The aim is to find the strain along [110] under uniaxial stress at which PbTiO3 (I4/m) has a volume per atom of 15.48 Å³, to within 0.02 Å³. Each run uses PBE in VASP 6.6.1. Calculations are available only at -1, 0, +1 and +2 %.

The first run, at 0 %, gives 15.27 Å³. So far the result is too low. It is known that stretching a crystal usually gives it more volume. The search therefore moves to +2 %, which gives 15.48 Å³. The target was 15.48 Å³. This result is within the tolerance, so no further run is needed.